Our aim is a volume per atom of 14.2 Å³ for InN (zinc blende), within 0.2 Å³, by choosing the share of In replaced by Al. We find the right setting through PBE+D2 calculations done with Quantum ESPRESSO 7.5. We are restricted here to a fixed set of settings, namely 0, 25, 50, 75 and 100 %.

At 75 %, the first calculation yields 11.7 Å³.
We are too low so far, but one point alone does not show the direction. A run at 50 % gives 13.0 Å³.
A straight line through the last two runs reaches the target at about 27 %. The nearest setting available is 25 %, which gives 14.2 Å³.
This meets the target: at 25 % the value is 14.2 Å³, against the target of 14.2 Å³. The search took three runs.